**Setting the in-plane stress of Mn3Sn (P6_3/mmc) by adjusting the biaxial strain in the (0001) plane**

To find the biaxial strain in the (0001) plane at which the in-plane stress of Mn3Sn (P6_3/mmc) comes to −2.01 GPa (within 0.40 GPa), I ran PBEsol calculations in VASP. Keep in mind that calculations could only be done for -1, -0.5, +0.5 and +1 %.

A first run at +1 % yields 3.32 GPa.

Here the physics helps: more stretching needs more tensile stress. With the current value too high, the search moves to −0.5 %, giving −1.82 GPa. That matches −2.01 GPa within tolerance, so the search is done.